Among 11 crystals that contain copper, the aim was to find one with a bulk modulus of 63 GPa within 4 GPa. The bulk modulus was calculated for one candidate at a time with PET-OMat-S in UPET. The volume per atom of each candidate, known from earlier calculations, is listed below.

| candidate | structure | volume per atom (Å³) |
|---|---|---|
| CoCu2Ag | P-6m2 | 13.3 |
| Cu3Bi | Pmmn | 16.4 |
| In2CuAgSe2S2 | C2 | 25.2 |
| LaSmCu2Rh2 | Imm2 | 18.2 |
| AlNiCu3 | R3m | 12.2 |
| MgCuPI | P4/mmm | 20.8 |
| Al8Ni6CuPt | Pmmm | 12.5 |
| CoNiCuAgSn4 | Pm | 19.3 |
| CuAgSb2 | P-3m1 | 22.2 |
| Al4CuRu | R-3m | 16.6 |
| CoNi2Cu2Rh | P3m1 | 11.9 |

Earlier results for crystals that contain copper had shown a tendency for those with a larger volume per atom to have a lower bulk modulus, and the search made use of this.

The search began with AlNiCu3, which gave 141 GPa.

The result was too high, so a crystal with a larger volume per atom was chosen next: CoNiCuAgSn4, with a volume per atom of 19.3 Å³. It gave 85 GPa.

From the last two results, a straight line indicated a volume per atom of about 22.1 Å³. Of the crystals not yet calculated, CuAgSb2 (22.2 Å³) was closest and gave 62 GPa.

This crystal was therefore the one sought, and the search ended.